Target: a volume per atom of 12.814 Å³ for LiRuN (P6_3mc), within 0.020 Å³. Setting varied: biaxial strain in the (0001) plane. Method: PBE in SIESTA. The data set covers 0, +0.8, +1.6 and +2.4 % and no other settings.

The search begins at +1.6 %, with a result of 13.043 Å³.

So far the result is too high. We know that stretching a crystal usually gives it more volume. This points to 0 %, which gives 12.828 Å³. This is close enough to 12.814 Å³. The search is complete.